We calculate the maximum zone-centre phonon frequency without LO shift of 12 crystals of three elements one after the other with PBE in Quantum ESPRESSO 7.5, until a value lies within 30.0 cm⁻¹ of 727.9 cm⁻¹. Earlier calculations give the volume per atom of each candidate, listed below.

```
candidate  structure  volume per atom (Å³)
CsTlI2         P-3m1                52.327
LaAlO3        I4/mcm                11.183
La2TeO2       I4/mmm                22.542
RbScF4        P4/mbm                17.864
AlB2N3            Cm                 8.827
SiGe3O8           C2                15.524
ZrHfO4         P-4m2                11.439
Sc3InN4        P-43m                14.899
CuInS2          P3m1                21.856
AlGaBi2        P-4m2                33.395
ScInN2         P-4m2                15.319
ZnSiN2        Pna2_1                10.550
```

Within crystals of three elements, earlier results link a larger volume per atom to a lower maximum zone-centre phonon frequency without LO shift in most cases. Candidates are chosen with this in mind. For AlB2N3, the first candidate, the maximum zone-centre phonon frequency without LO shift comes out at 1287.1 cm⁻¹. That is too high, so a crystal with a larger volume per atom comes next: AlGaBi2, with a volume per atom of 33.395 Å³. It gives 274.9 cm⁻¹. From a straight line through the last two points, the target lies at a volume per atom of about 22.400 Å³, so La2TeO2, the nearest remaining candidate at 22.542 Å³, is next and gives 406.3 cm⁻¹. The result falls short of the target. Moving to a smaller volume per atom, we take LaAlO3 (11.183 Å³), which gives 729.2 cm⁻¹. The search therefore ends: this is the crystal sought.